Which of 11 crystals of space group P3m1 comes to a shear modulus of 22.81 GPa, within 2.00 GPa, was determined through successive LDA calculations in VASP 6.6.1, one candidate per run. For each candidate, the volume per atom had already been calculated. These values are as follows.

```json
[
  {"candidate": "MgZnSe2", "volume per atom (Å³)": 23.5},
  {"candidate": "SnSeS", "volume per atom (Å³)": 23.2},
  {"candidate": "ScGaN2", "volume per atom (Å³)": 12.5},
  {"candidate": "Co2NiGe2", "volume per atom (Å³)": 12.2},
  {"candidate": "Zn2CdTe3", "volume per atom (Å³)": 29.0},
  {"candidate": "MgCdSe2", "volume per atom (Å³)": 26.4},
  {"candidate": "MgHgSe2", "volume per atom (Å³)": 26.8},
  {"candidate": "Si4Se7S", "volume per atom (Å³)": 20.3},
  {"candidate": "GaBSbP", "volume per atom (Å³)": 18.6},
  {"candidate": "TiSi3C4", "volume per atom (Å³)": 10.8},
  {"candidate": "Al3AsP2", "volume per atom (Å³)": 20.9}
]
```

For crystals of space group P3m1, earlier calculations indicate that the shear modulus is mostly lower where the volume per atom is larger. The search made use of this.

A calculation for MgHgSe2, the first candidate, yields 14.02 GPa. This is too low, so a crystal with a smaller volume per atom is taken next: MgZnSe2, with a volume per atom of 23.5 Å³. It gives 20.19 GPa. A linear estimate from the two latest results places the target near a volume per atom of 22.1 Å³. The nearest remaining crystal is SnSeS (23.2 Å³), which yields 21.83 GPa. Its result meets the target of 22.81 GPa within the tolerance, which identifies it as the crystal sought.